# Finding the pressure that gives ZrWO5 (I4mm) a chosen density

For ZrWO5 (I4mm), a density of 4.544 g/cm³ is targeted, with a tolerance of 0.010 g/cm³. The pressure is varied, and each setting is calculated with PET-OMAD-S in UPET 0.3.1. Only the settings 0, 1.5, 3, 4.5 and 6 GPa are accessible in the calculations.

A first calculation is made at 0 GPa. It yields 4.326 g/cm³.

The last result was too low. The correction follows from the fact that pressure raises the density. The next run was made at 1.5 GPa. This gave 4.379 g/cm³.

Drawing a straight line through the last two points places the target near 6.2 GPa. At 6 GPa, the nearest setting, the result is 4.539 g/cm³.

The target was 4.544 g/cm³, and this result lies within the tolerance. The search therefore ends.